# Selecting crystals with the cubic Laves structure by elastic constant C11

The target is an elastic constant C11 of 221.36 GPa, within 7.00 GPa, among 12 crystals with the cubic Laves structure. Each candidate is calculated in turn with SevenNet-0, using SevenNet.

Earlier calculations give the volume per atom of each candidate, as listed below.

| candidate | volume per atom (Å³) |
|---|---|
| MgRu2 | 16.14 |
| NaAs2 | 22.58 |
| KP2 | 19.14 |
| NaBi2 | 34.65 |
| ZrFe2 | 14.60 |
| KSn2 | 32.66 |
| ZrCo2 | 13.85 |
| GdCd2 | 24.80 |
| MgZn2 | 16.86 |
| TaFe2 | 13.02 |
| ScAl2 | 18.20 |
| NaSb2 | 30.40 |

Among crystals with the cubic Laves structure, a larger volume per atom has mostly gone with a lower elastic constant C11 in earlier results, and the search uses this to choose. The search opens with NaBi2, whose elastic constant C11 comes out as 28.73 GPa. With the result too low, MgRu2 is chosen for its smaller volume per atom of 16.14 Å³. It returns 163.67 GPa. Since the result falls short of the target, TaFe2 follows, its volume per atom being smaller at 13.02 Å³. The result is 219.16 GPa. TaFe2 meets the target with 219.16 GPa, after three runs.